At which share of Si replaced by Ge does the bulk modulus of Si (diamond) come to 61.44 GPa, within 1.00 GPa? Calculations with PBE in CP2K answer this. Only the settings 0, 37.5, 50, 87.5 and 100 % can be used for the calculations.

The search begins at 100 %. The result is 59.26 GPa. The starting setting sat at the edge of what is available, and the value it produced is too low. That leaves only settings on one side. Running 50 % next gives 74.05 GPa.

A linear estimate from the last two runs puts the target at about 93 %. We run the nearest available setting, 87.5 %, and get 62.10 GPa. That is within the accepted range of the target, so the search finishes here.